### Search over strain along [11-20] under uniaxial stress for a target band gap in BN (wurtzite)

Goal: find the strain along [11-20] under uniaxial stress at which the band gap of BN (wurtzite) reaches 9.533 eV, within 0.010 eV. We run GFN1-xTB calculations in tblite 0.8.0. The only settings we can calculate are -2.4, -1.6, -0.8 and 0 %.

Starting point -0.8 %. Result: 9.622 eV. That is too high, and one run does not show which way to go. A second run at 0 % gives 9.658 eV. The linear estimate from the last two runs points to -2.78 %. We run at -2.4 %, the closest setting we have, and get 9.425 eV. From the last two runs a straight line gives roughly -1.29 %. We take -1.6 % as the nearest setting. Result: 9.533 eV. This meets the target of 9.533 eV, so no further runs are needed.